At which biaxial strain in the (001) plane does the volume per atom of IrMoO5 (Amm2) come to 12.503 Å³, within 0.030 Å³? The question is addressed by calculations with PBEsol, carried out in VASP. Because the runs were restricted to -2.4, -1.6, -0.8 and 0 %, intermediate settings are not considered here.

The search begins at 0 %, where the result is 12.922 Å³. As the result is too high and stretching a crystal usually gives it more volume, the search moves to -0.8 %. That run gives 12.760 Å³.

A straight line through the last two runs reaches the target at about -2.07 %. The nearest available setting is -2.4 %, which gives 12.445 Å³. The runs at -2.4 % and -0.8 % fall on either side of the target. A run at -1.6 %, between them, gives 12.601 Å³. The target 12.503 Å³ falls between the results for -2.4 % and -1.6 %, which are adjacent settings. Both miss the tolerance. Closest: -2.4 %, at 12.445 Å³. A straight line between the two results crosses the target near -2.10 %.